The task is to find the biaxial strain in the (010) plane at which the static permittivity of SrBiIO2 (Cmcm) reaches 13.1, within 0.1. We answer this with PBEsol calculations in VASP. Runs can only be done at the following settings: -1, -0.5, 0, +0.5 and +1 %.

The first run, at 0 %, gives 13.6.

Too high so far. To see which way the value moves, we try -0.5 % and get 13.3.

A straight line through the last two runs reaches the target at about -0.83 %. The nearest setting available is -1 %, which gives 13.0.

That is close enough to 13.1, and the search ends after three runs.